We look for the crystal among 11 films that contain oxygen whose ionisation energy is 6.538 eV, within 0.060 eV, and calculate the ionisation energy of one candidate at a time with rev-vdW-DF2 in VASP. The structures we use had previously been relaxed with a different method, r2SCAN. Earlier calculations give the band gap of each candidate, as the table below lists.

```
candidate	crystal structure	film	band gap (eV)
CaMoO4(001)	I4_1/a	8.5 Å	3.356
Ga2O3(0001)	R-3c	4.5 Å	2.217
GeSnO4(010)	Cmmm	10.0 Å	1.022
ZnCdO2(11-20)	P3m1	10.1 Å	0.635
Ta2O5(010)	Pmmn	13.0 Å	1.034
ZrHfO4(010)	Pc	15.7 Å	3.741
Zn3SO2(110)	Cmc2_1	15.3 Å	1.591
CdGeO3(11-20)	R-3c	5.3 Å	1.201
SiGeO4(001)	P2_1/c	9.4 Å	2.670
Sc2O3(100)	C2/m	22.5 Å	3.762
SnSiO4(010)	Cmmm	12.9 Å	1.609
```

Among films that contain oxygen, a larger band gap mostly goes with a higher ionisation energy, as earlier results show. The search uses this to pick candidates. For the first candidate, CaMoO4(001), the calculation gives 7.611 eV. That is too high, so the next candidate has a smaller band gap: Zn3SO2(110), at 1.591 eV. It gives 6.527 eV. This meets the target of 6.538 eV, so this crystal is the one sought.